Which pressure gives AlGa6Sb7 (Imm2) a lattice parameter a of 4.1699 Å, within 0.0060 Å? This is found by calculation, with LDA in CP2K. The choice is restricted to 0, 1.5, 3 and 6 GPa.

The search begins at 0 GPa, which gives 4.2950 Å. The value so far is too high. Since pressure usually shortens the lattice parameters, the next setting is 3 GPa, on the side this points to. It gives 4.2273 Å. On a linear estimate the target lies at about 5.5 GPa. The nearest setting that can be used is 6 GPa. It gives 4.1726 Å. That meets the target of 4.1699 Å within the tolerance, so no further runs are needed.